Matching a required effective electron mass within a set of crystals of space group I-4 that contain selenium

The search is for a crystal among 10 crystals of space group I-4 that contain selenium whose effective electron mass is 0.18 mₑ within 0.01 mₑ. Calculations with LDA in CP2K are done for one candidate at a time.

For each candidate, band gap is already known from earlier calculations and is listed here:

```json
[
  {"candidate": "GaAg2BSe4", "band gap (eV)": 0.78},
  {"candidate": "MgCuAgSiSe4", "band gap (eV)": 0.59},
  {"candidate": "MgAg2GeSe4", "band gap (eV)": 0.34},
  {"candidate": "YInAg2Se4", "band gap (eV)": 0.89},
  {"candidate": "CaMgGaAgSe4", "band gap (eV)": 1.25},
  {"candidate": "ZnAlGaSe4", "band gap (eV)": 1.84},
  {"candidate": "ZnGa2Se4", "band gap (eV)": 1.38},
  {"candidate": "AlGaAg2Se4", "band gap (eV)": 0.57},
  {"candidate": "MgAlGaSe4", "band gap (eV)": 2.13},
  {"candidate": "ZrSnSe4", "band gap (eV)": 0.81}
]
```

For crystals of space group I-4 that contain selenium, earlier results show that a larger band gap mostly goes with a larger effective electron mass. This was used to guide the choice. The search begins with ZnAlGaSe4. Its effective electron mass comes out as 0.15 mₑ. Too low a value is obtained, so the search moves to a larger band gap. MgAlGaSe4, at 2.13 eV, gives 0.18 mₑ. This crystal meets the tolerance and is the one that was looked for.